Which of 11 crystals that contain antimony has a minimum direct gap of 1.340 eV, within 0.050 eV? To find out, the minimum direct gap is calculated with PBEsol in GPAW for one candidate at a time. Each candidate has a formation energy known from earlier calculations. These values appear in the following table.

```json
[
  {"candidate": "Al2Ga3Sb3As2", "structure": "Cm", "formation energy (eV/atom)": -0.206},
  {"candidate": "Li2AgSbBr6", "structure": "Fm-3m", "formation energy (eV/atom)": -0.793},
  {"candidate": "Mg3Sb2", "structure": "Pn-3m", "formation energy (eV/atom)": -0.251},
  {"candidate": "CuSbS2", "structure": "Pnma", "formation energy (eV/atom)": -0.301},
  {"candidate": "NaLi5Sb2", "structure": "P3m1", "formation energy (eV/atom)": -0.586},
  {"candidate": "CaBe2Sb2", "structure": "P-3m1", "formation energy (eV/atom)": -0.310},
  {"candidate": "LiZnSb", "structure": "P6_3mc", "formation energy (eV/atom)": -0.368},
  {"candidate": "Al8SbAs7", "structure": "Pm", "formation energy (eV/atom)": -0.377},
  {"candidate": "Zr2Co2BiSb", "structure": "R3m", "formation energy (eV/atom)": -0.676},
  {"candidate": "Sn2Pb4Sb2O13", "structure": "Imm2", "formation energy (eV/atom)": -1.512},
  {"candidate": "NaSbS3", "structure": "R3c", "formation energy (eV/atom)": -0.326}
]
```

Earlier results for crystals that contain antimony show that those with a higher formation energy mostly have a smaller minimum direct gap. This trend guides the choice of candidates.

The search starts with Mg3Sb2. Its minimum direct gap is 0.471 eV. Since the value falls short of the target, the search moves to Li2AgSbBr6, whose formation energy of -0.793 eV/atom is lower. Its result is 1.835 eV. According to a straight line through the two most recent results, the target corresponds to a formation energy of about -0.596 eV/atom. Of the crystals not yet calculated, NaLi5Sb2, with -0.586 eV/atom, lies nearest, and it gives 1.365 eV. With this result inside the tolerance, the search among the crystals stops here.